Screening crystals of space group Amm2 for a target Debye temperature

Among 12 crystals of space group Amm2, a crystal is sought whose Debye temperature equals 602.4 K to within 20.0 K. Candidates are calculated one after the other with PET-OMat-S in UPET 0.3.1. For each candidate, the mean nearest-neighbour distance has been obtained in earlier calculations. These values are as follows.

| candidate | mean nearest-neighbour distance (Å) |
|---|---|
| Zn3GaNi3Pb | 2.54 |
| Ti2TaNi2PdGe3 | 2.48 |
| MnFe2Co3P3 | 2.22 |
| MnZn3Te3Se | 2.59 |
| NiAgPdSn | 2.68 |
| VCr3B3C | 1.95 |
| Nb2VCN2 | 2.17 |
| TiAl4Ni | 2.60 |
| Zr2VW3Si3 | 2.58 |
| Pd5PtGe3 | 2.54 |
| Na6SbPTe8 | 2.87 |
| Mg6AgSb | 2.96 |

Among crystals of space group Amm2, a larger mean nearest-neighbour distance has mostly gone with a lower Debye temperature in earlier results, and the search makes use of this.

Starting with VCr3B3C, the calculation gives a Debye temperature of 923.6 K. The result lies above the target. Moving to a larger mean nearest-neighbour distance, the next candidate is MnFe2Co3P3, at 2.22 Å, and it gives 548.0 K. A straight line through the last two results puts the target at a mean nearest-neighbour distance of about 2.18 Å. Nb2VCN2 comes nearest among those left, at 2.17 Å. It gives 793.8 K. The search ends here without a match. Taken together with the guiding rule, the results so far place the mean nearest-neighbour distance of the wanted crystal between 2.17 Å and 2.22 Å, yet none of the untried candidates falls in this interval. The closest result, obtained after three runs, was that of MnFe2Co3P3, at 548.0 K.